We look among 11 crystals of space group P4/mmm for one whose effective electron mass equals 0.27 mₑ to within 0.01 mₑ. Each candidate in turn receives a PBEsol calculation in VASP 6.6.1. Before these calculations, we relax the crystal structures with PBE.

The table below lists the band gap for every candidate, taken from earlier calculations.

```
candidate   band gap (eV)
SrCaZr2O6            3.24
Ba2SrHf3O9           3.48
SrMgCl4              3.01
LaLuAl2O6            3.13
BaSrTi2O6            1.70
Sr2GaAgO4            1.40
ZrSn2PbO6            1.33
Ca2ZrPbO6            1.87
SrMgF4               5.49
LiZr2BiO6            1.74
Sr2HfPbO6            0.61
```

Within crystals of space group P4/mmm, a crystal with a larger band gap mostly also has a larger effective electron mass, according to earlier results. The choice of the next candidate rests on this. The first candidate is SrCaZr2O6, and its effective electron mass comes out as 0.50 mₑ. The value lies above the target. We therefore choose Sr2HfPbO6, with a smaller band gap of 0.61 eV, and obtain 0.20 mₑ. The last two results, joined by a straight line, point to a band gap of about 1.22 eV. Of the candidates left, ZrSn2PbO6 (1.33 eV) comes closest, and its calculation returns 0.25 mₑ. Drawing a straight line through the two latest results, we expect the target at a band gap of roughly 1.62 eV. BaSrTi2O6, with 1.70 eV, lies nearest among the rest. It yields 0.57 mₑ. A linear estimate from the last two results places the target near a band gap of 1.35 eV. We take Sr2GaAgO4, the closest of those left at 1.40 eV, and obtain 0.27 mₑ. This is the crystal the search looks for, and the search ends after five runs.